Search among crystals of space group Cm that contain oxygen for a target effective electron mass

Which of 9 crystals of space group Cm that contain oxygen has an effective electron mass of 2.20 mₑ, within 0.08 mₑ? The effective electron mass is calculated with LDA in VASP 6.6.1, one candidate at a time. Before these calculations, all structures had been relaxed with r2SCAN.

For each candidate, the band gap is known from earlier calculations:

\begin{tabular}{lr}
\hline
candidate & band gap (eV) \\
\hline
BaSrAs2O6 & 1.27 \\
BaSrSb2O6 & 0.85 \\
Y2SiGeO7 & 4.34 \\
LuY2ScO6 & 3.82 \\
La4C4S3O & 1.85 \\
Mg2Zn3CdO6 & 1.11 \\
CuCNO & 2.27 \\
YScO3 & 3.71 \\
CaMg2ZnCd2O6 & 1.23 \\
\hline
\end{tabular}

In earlier results for crystals of space group Cm that contain oxygen, those whose band gap is larger mostly have a larger effective electron mass. The selection follows this rule, restricted to crystals of space group Cm that contain oxygen. First candidate: BaSrSb2O6, giving 0.31 mₑ. Below target, so a larger band gap is needed. YScO3, at 3.71 eV, gives 2.24 mₑ. This crystal is the one sought, and the search ends after two runs.